**Adjusting the biaxial strain in the (0001) plane until Si4PbC5 (R3m) has the wanted band gap**

For Si4PbC5 (R3m), I look for the biaxial strain in the (0001) plane at which the band gap comes to 1.51 eV, within 0.01 eV, using GFN1-xTB in tblite. I can run the calculations at -1.2, 0, +1.2 and +2.4 % and at no other settings.

The first result, at 0 %, is 1.43 eV. The value lies below the target. To find the direction, I add a run at +1.2 %, which gives 1.51 eV. This meets the target 1.51 eV within the tolerance, so no further runs are needed.